**A worked example: the density of RuPbO3 (I4/mcm) as a function of the strain along [100] under uniaxial stress**

The task: find the strain along [100] under uniaxial stress at which RuPbO3 (I4/mcm) has a density of 9.472 g/cm³, give or take 0.005 g/cm³. Calculations with CHGNet 0.3.0, run in the chgnet package, will answer it. You cannot pick any value you like here. Runs are possible at -3.6, -2.4, -1.2 and 0 %, and at no other settings.

To begin, a run at 0 % yields 9.368 g/cm³. So far the value is too low. Since stretching a crystal usually lowers its density, the next setting should lie on the side this points to, so we try −1.2 %. It gives 9.405 g/cm³. From the last two runs, a linear estimate puts the target at roughly −3.4 %. We take −3.6 %, the nearest available setting, and obtain 9.469 g/cm³. Here the result matches the target of 9.472 g/cm³ within the tolerance, and the search ends.

To keep track of what we did, the next table gathers each run in the order it was made.

| strain (%) | density (g/cm³) |
|---|---|
| 0 | 9.368 |
| −1.2 | 9.405 |
| −3.6 | 9.469 |